**Finding a target density among crystals that contain molybdenum**

Using PBE+D3(BJ) in VASP, I calculate the density of 11 crystals that contain molybdenum one by one until one comes to 8.072 g/cm³, within 0.100 g/cm³. I list the known mean atomic mass for each candidate here.

| candidate | mean atomic mass (u) |
|---|---|
| Mo2TeSe2S (R3m) | 84.9 |
| WMoTe3Se (P3m1) | 123.6 |
| NbMo3Se5S3 (Pm) | 72.6 |
| Ta2WMoS8 (Cm) | 74.8 |
| ReMoSe2S2 (P2_1/m) | 84.0 |
| MoSeS (Imm2) | 69.0 |
| MoSnSeS3 (Pm) | 65.0 |
| TaWMo2Te8 (Pm) | 131.5 |
| Mo2TeS3 (P3m1) | 69.3 |
| Re3MoSe3S5 (Pm) | 87.6 |
| WMo3Te2SeS5 (Pm) | 80.5 |

I choose the candidates using a trend from earlier results: among crystals that contain molybdenum, the density is mostly higher where the mean atomic mass is higher. My first calculation is for Mo2TeS3, which gives 6.131 g/cm³. I need a higher value, so I go to a crystal with a higher mean atomic mass. For WMoTe3Se, with 123.6 u, I get 8.914 g/cm³. The result is above the target. I therefore choose Re3MoSe3S5, with a lower mean atomic mass of 87.6 u, and get 8.042 g/cm³. So this crystal is the one I wanted, and I stop here.